### Finding a crystal with a given transverse speed of sound among crystals of space group Imm2 that contain carbon

We look for a crystal with a transverse speed of sound of 5.4 km/s, within 0.1 km/s, among 9 crystals of space group Imm2 that contain carbon. Each candidate is calculated separately with PET-OMat-S, using UPET.

Earlier calculations provide the volume per atom for every candidate. These values are collected in the following table.

| candidate | volume per atom (Å³) |
|---|---|
| Ta5NbC3N3 | 11.877 |
| HfTi2CN2 | 10.618 |
| GeSn5C4 | 18.530 |
| MoSi2C3 | 11.321 |
| Si2Ge2SnC | 19.654 |
| TaNbMoC3 | 11.055 |
| HfTaNbC3 | 11.678 |
| SiC3 | 8.159 |
| ZrHf2CN2 | 12.133 |

The search is guided by a trend seen in earlier results for crystals of space group Imm2 that contain carbon, where a larger volume per atom mostly comes with a lower transverse speed of sound.

1. The first calculation, for TaNbMoC3, yields a transverse speed of sound of 4.2 km/s.
2. Since the last result is too low, SiC3 is chosen next for its smaller volume per atom of 8.159 Å³. The calculation gives 8.2 km/s.
3. A straight line through the last two results puts the target at a volume per atom of about 10.186 Å³. Of the crystals left, HfTi2CN2 comes nearest (10.618 Å³), and it gives 4.5 km/s.

In total the search used three runs. By the results obtained and the rule that steered the choice of candidates, the crystal being sought should have a volume per atom somewhere between 8.159 Å³ and 10.618 Å³. Since none of the remaining candidates lies in this range, the search ends without finding one. Among the results, HfTi2CN2 came closest with 4.5 km/s.